At which biaxial strain in the (001) plane does the mean nearest-neighbour distance of PtSn2Se3S3 (Cm) reach 2.571 Å? A deviation of 0.001 Å is allowed. The runs use optB88-vdW in CP2K. The settings at which a calculation may be performed are restricted to 0, +0.8, +1.6 and +2.4 %.

The first result is 2.594 Å. It comes from the run at +2.4 %. So far the result was too high. It is known that stretching a crystal usually moves its atoms apart. That pointed to +1.6 % as the next setting. The run gave 2.586 Å. A straight line through the last two runs reaches the target at about +0.10 %. The nearest available setting is 0 %. It gives 2.571 Å. The target is met within the tolerance. That ends the search after three runs.

The table shows each run in turn. The first row is the first run made.

\begin{tabular}{lr}
\hline
strain (\%) & mean nearest-neighbour distance (Å) \\
\hline
2.4 & 2.594 \\
1.6 & 2.586 \\
0 & 2.571 \\
\hline
\end{tabular}